Finding the biaxial strain in the (10-10) plane that gives ZnCuSeS (P3m1) the wanted Fermi velocity

We want to find the biaxial strain in the (10-10) plane at which ZnCuSeS (P3m1) has a Fermi velocity of 3.79 ×10⁵ m/s, give or take 0.01 ×10⁵ m/s. To find it, we run WC in SIESTA. The structures weren't relaxed again. They had been relaxed with PBE before. The set of possible runs is limited to -2, -1, 0, +1 and +2 %.

Starting at −2 %, the result is 4.01 ×10⁵ m/s. So the opening run was at the edge of the range, and it gave too high a value. There is no room to go further out, which means every remaining candidate is on one side. We take −1 % next and get 3.96 ×10⁵ m/s. A linear estimate from the last two points puts the target near +2.4 %. So we go to +2 %, the closest available setting, and get 3.78 ×10⁵ m/s. This result is within the tolerance, which ends the search.